## The estimated Vickers hardness of crystals of two elements: a search for a set value

We search among 15 crystals of two elements for one with an estimated Vickers hardness of 2.90 GPa. A difference of 0.20 GPa is allowed. Each candidate is calculated in turn with PET-OMAD-S in UPET.

The table shows the bulk modulus for each candidate. These values come from earlier calculations.

| candidate | bulk modulus (GPa) |
|---|---|
| Si9Sn (Imm2) | 80.57 |
| Si2Ge (P3m1) | 80.47 |
| Si3Sn (R3m) | 69.59 |
| Si3Ge11 (Cm) | 69.30 |
| InN (zinc blende) | 130.51 |
| GeSn (zinc blende) | 49.13 |
| Si7C3 (Imm2) | 138.22 |
| GeSn7 (P-43m) | 40.33 |
| Si13C (R3) | 98.39 |
| AlP (zinc blende) | 82.88 |
| Ge7Sn (P-43m) | 59.07 |
| Ge5Sn3 (P-43m) | 52.01 |
| SiGe9 (R3m) | 66.68 |
| GaAs (wurtzite) | 65.03 |
| Si3Ge (P-4m2) | 82.29 |

Among crystals of two elements, a higher bulk modulus mostly goes with a higher estimated Vickers hardness. Earlier results show this. It guides our choice.

We begin with Si13C and obtain 9.04 GPa. The result is too high. A crystal with a lower bulk modulus should help. We choose GeSn7, at 40.33 GPa, and get 2.79 GPa. This is the crystal we want. It took two runs to find it.